To find the biaxial strain in the (0001) plane at which WSe2 (P6_3/mmc) has a strain normal to the plane of -0.736 % within 0.070 %, runs at several settings are calculated with GFN1-xTB in tblite. Calculations are available only at -2.4, -1.2, +1.2 and +2.4 %.

Starting at +1.2 %, the result is -0.401 %. So far the value is too high. It is known that a crystal that is stretched in a plane usually gets thinner across it, and this points to +2.4 % as the next setting. The calculation there gives -0.734 %. This meets the target of -0.736 % within the tolerance, which ends the search.